**Identification of a crystal with a given elastic constant C33 among crystals of space group I4/mmm**

The search concerned 10 crystals of space group I4/mmm. An elastic constant C33 of 98.34 GPa, with a tolerance of 4.00 GPa, was to be found, and the candidates were calculated one at a time at the SevenNet-l3i5+D3(BJ) level with SevenNet. The mean nearest-neighbour distance of each candidate is known from earlier calculations and is listed below.

```
candidate	mean nearest-neighbour distance (Å)
HgBr	2.6033
Na5Cl4F	2.5612
HgI	2.7268
Sr4Sb2O	2.8187
Li2MgSb2O7	2.0211
HgF	2.1940
HgCl	2.4680
Na2La2Si3O10	1.8904
Cd3Br4F2	2.4362
Sc4AlN5	2.1229
```

Since, for crystals of space group I4/mmm, a larger mean nearest-neighbour distance has mostly been accompanied by a lower elastic constant C33 in earlier results, candidates are chosen with this in view. Na2La2Si3O10 was calculated first, yielding an elastic constant C33 of 164.56 GPa. Since the last result was too high, a candidate with a larger mean nearest-neighbour distance was taken. For Sc4AlN5 (2.1229 Å), 413.88 GPa was obtained. For Sc4AlN5, the deviation from the target increased, in contradiction to the rule of thumb. Factors other than the mean nearest-neighbour distance must contribute, and further candidates were considered. Since the last result was too high, a candidate with a larger mean nearest-neighbour distance was taken. For Sr4Sb2O (2.8187 Å), 71.97 GPa was obtained. Drawing a straight line through the previous two results pointed to a mean nearest-neighbour distance of about 2.7650 Å. Among those left, HgI (2.7268 Å) was closest. Its result was 97.27 GPa. The target of 98.34 GPa is thus met within the tolerance, and the search is concluded after four runs.